**Which value of the pressure brings Sb4N3F3 (C2/m) to the wanted lattice parameter a**

I wanted to find the pressure at which Sb4N3F3 (C2/m) has a lattice parameter a of 12.2349 Å (tolerance 0.0700 Å), so I ran VASP with PBEsol at several settings. Any run I do has to be at one of 0, 3, 6 and 12 GPa, as no other settings are possible.

At 0 GPa, the first result was 12.6572 Å.

The value so far was too high. Since pressure usually shortens the lattice parameters, I knew which side to go to, and the next run at 6 GPa gave 11.8197 Å.

Following a straight line through the last two results, I expected the target near 3.0 GPa. So I tried 3 GPa, the nearest setting, and got 12.1935 Å.

This meets the target of 12.2349 Å within the tolerance, and I ended the search after three runs.